Which of 8 crystals of three elements reaches a minimum direct gap of 5.14 eV, within 0.20 eV? We compute candidates one by one using RPBE+D3 in VASP 6.6.1. The structures come from an earlier relaxation with PBEsol, a different method from the one used here.

Each candidate comes with a known mean atomic mass, as follows:

<table>
<tr><th>candidate</th><th>mean atomic mass (u)</th></tr>
<tr><td>Sr2ZnN2 (I4/mmm)</td><td>54</td></tr>
<tr><td>GeSnO4 (P-42_1m)</td><td>43</td></tr>
<tr><td>Sr2HgN2 (I4/mmm)</td><td>81</td></tr>
<tr><td>K4BrCl3 (R-3m)</td><td>43</td></tr>
<tr><td>Bi4Te3S3 (Cm)</td><td>131</td></tr>
<tr><td>GaCuTe2 (I-42d)</td><td>97</td></tr>
<tr><td>Si2N2O (Cmc2_1)</td><td>20</td></tr>
<tr><td>Si3Ge3N8 (C2)</td><td>30</td></tr>
</table>

For crystals of three elements, earlier results link a higher mean atomic mass to a smaller minimum direct gap in most cases. That guides which candidate comes next. We start with Bi4Te3S3 and get 0.54 eV. That is too low, so we move to a crystal with a lower mean atomic mass: GeSnO4, at 43 u. It gives 1.14 eV. The result lies below the target. Next is Si2N2O, whose mean atomic mass is lower (20 u), and it yields 5.22 eV. This crystal fits 5.14 eV, so the search closes after three runs.